## Finding the pressure at which TaVSi2 (Pmmm) reaches a target volume per atom

To find the pressure that brings the volume per atom of TaVSi2 (Pmmm) to 13.38 Å³ (tolerance 0.06 Å³), we ran a series of PET-OMAD-S calculations in UPET 0.3.1. Only the settings 0, 5, 10 and 20 GPa are accessible in the present set of runs.

Our initial setting of 5 GPa gives 13.67 Å³.

At this stage the result was too high. It is known that pressure lowers the volume per atom, so 10 GPa was chosen next, giving 13.34 Å³.

The result agrees with the target of 13.38 Å³ within the tolerance, so the search stopped here.

Between the runs, interpolation places 13.38 Å³ at about 9.39 GPa.